### Picking from crystals that contain yttrium a crystal with the right formation energy

I looked for one of 11 crystals that contain yttrium with a formation energy of -2.8511 eV/atom within 0.1000 eV/atom, calculating the candidates one by one with r2SCAN in VASP.

The table below gives the mean nearest-neighbour distance for each candidate, taken from earlier calculations.

```
candidate          mean nearest-neighbour distance (Å)
YMg2NbO6 (Cc)                                     1.96
Y3Sc2BN6 (P2/m)                                   2.15
YSc4N5 (C2/m)                                     2.24
Y3Al4N7 (C2/m)                                    2.06
YMg2TaO6 (P4/mmm)                                 2.13
LaYCu2O4 (P2/m)                                   1.94
Na2YTe2F (Cmmm)                                   2.72
La3Y3Nb2O14 (Pm)                                  2.11
Y2Ge2O7 (C2/c)                                    1.84
Y2Al3InN6 (C2/m)                                  2.15
YAlO3 (Pnma)                                      1.97
```

I chose candidates with one trend in mind: in earlier results for crystals that contain yttrium, those with a larger mean nearest-neighbour distance tend to have a higher formation energy. I started with YSc4N5, which came out at -2.1406 eV/atom. Since the result is above the target, I picked Y3Al4N7, whose mean nearest-neighbour distance is smaller, at 2.06 Å. It came out at -1.5063 eV/atom. With Y3Al4N7 the search went backwards, despite the rule of thumb, so the mean nearest-neighbour distance evidently isn't everything. Being above the target, this pointed towards a smaller mean nearest-neighbour distance, so I took LaYCu2O4 next, with a mean nearest-neighbour distance of 1.94 Å, and got -2.5786 eV/atom. That is too high, so the next candidate had a smaller mean nearest-neighbour distance: Y2Ge2O7, at 1.84 Å. It gave -2.8787 eV/atom. So this is the crystal in question, and the search ended after four runs.